The aim is the biaxial strain in the (0001) plane at which Hf3Ru3BiAs2 (P3) has a density of states near the Fermi level of 0.647 states/eV per atom, to within 0.010 states/eV per atom. Calculations use PBEsol in GPAW. The available settings are 0, +1.5, +3 and +4.5 %. No other setting can be run.

First, +1.5 %: the run gives 0.558 states/eV per atom. That is too low, and one run does not show which way to go, so a second run follows at +3 %. It gives 0.642 states/eV per atom. This is within the tolerance. The search is complete after two runs.